**Search over biaxial strain in the (001) plane for a target in-plane stress of Ta2Nb3N5 (Cm)**

For Ta2Nb3N5 (Cm), the biaxial strain in the (001) plane is varied until the in-plane stress comes to 11.2 GPa, within 1.0 GPa. The calculations use PET-MAD-S 1.6 in UPET. The choice of setting is restricted to -2, -1, +1 and +2 %.

At -1 %, the result is -6.7 GPa. More stretching needs more tensile stress. With the value too low, +1 % is the next setting, and it yields 6.0 GPa. A linear estimate from the last two runs puts the target near +1.8 %. The next run is at +2 %, the closest setting available, and gives 11.7 GPa. This is within the tolerance, and the search ends after three runs.